**Finding the biaxial strain in the (100) plane that gives Si3GeO8 (C2/m) a chosen minimum direct gap**

The question here is which biaxial strain in the (100) plane sets the minimum direct gap of Si3GeO8 (C2/m) to 4.064 eV, within 0.030 eV, and we answer it with LDA calculations in Quantum ESPRESSO 7.5. A relaxation with PBEsol provides the crystal structures used here. Only the settings -1, 0, +1 and +2 % are open to calculation.

Our first run uses 0 % and returns 3.846 eV. The value is too low. With only one run we cannot tell the direction, so we try +1 % as well and obtain 3.661 eV. A straight line through the two latest results crosses the target near -1.2 %. We therefore calculate at -1 %, the nearest setting, and get 4.046 eV. This is close enough to the target of 4.064 eV, which ends the search after three runs.